Question: which biaxial strain in the (001) plane brings the band gap of MgO (rock salt) to 4.589 eV, within 0.020 eV? Method: PBE in CP2K 2026.2. Calculations can be run at -1.6, -0.8, 0, +0.8 and +1.6 % and at no other settings.

The first calculation is done at 0 %. It gives 4.422 eV. This falls short of the target. To learn which way the value moves, the next run is at -1.6 %. The result is 4.578 eV. The search ends here, after two runs. The result is within the tolerance.